Calculations with r2SCAN+D3(BJ) in VASP were run to find the pressure that brought the lattice parameter a of Ga7InSe7S (P3m1) to 3.74 Å within 0.01 Å. No runs could be made outside the settings 0, 1.5, 3, 4.5 and 6 GPa.

The starting point was 0 GPa. The result was 3.76 Å.

Because pressure usually shortens the lattice parameters, and because the value so far was too high, the search continued with 1.5 GPa. This run gave 3.73 Å. This satisfied the target value, 3.74 Å, within the tolerance. The search was stopped after two runs.